For CoCuTe4 (P2_1/c), we search for the biaxial strain in the (001) plane that gives a volume per atom of 22.25 Å³ within 0.07 Å³, using PBEsol in GPAW. The data set contains runs at -1.5, 0, +1.5 and +3 % only.

At -1.5 %, the first calculation yields 20.90 Å³. The value so far is too low. Since stretching a crystal usually gives it more volume, the search moves to +1.5 %, which gives 21.79 Å³. A straight line through the two latest runs hits the target at roughly +3.1 %. At +3 %, the nearest available setting, the result is 22.27 Å³. This value falls within the tolerance of the target, so the search ends here after three runs.